# Minimum direct gap of AlGa2BAs4 (Pm) as a function of strain along [100] under uniaxial stress

Using revPBE+D3(BJ) in CP2K 2026.2, I searched for the strain along [100] under uniaxial stress at which AlGa2BAs4 (Pm) has a minimum direct gap of 0.636 eV, within 0.003 eV. I had relaxed the crystal structures with PBE before these calculations. I can only run the calculation at the following settings: -1.5, -0.75, 0, +0.75 and +1.5 %.

My first run was at 0 %, and the result is 0.612 eV. This is below the target. To learn which way to go, I made a second run at +1.5 % and obtained 0.561 eV.

A straight line through the two latest runs points to about -0.71 %. The nearest available setting is -0.75 %, where I obtained 0.630 eV. The last step went the right way but not far enough, so I ran -1.5 %, further on. It gives 0.643 eV. The target of 0.636 eV lies between the results for -1.5 % and -0.75 %, two neighbouring settings, but neither result is within the tolerance. The closer of the two is -0.75 %, with 0.630 eV. A straight line between the two results reaches 0.636 eV at about -1.10 %.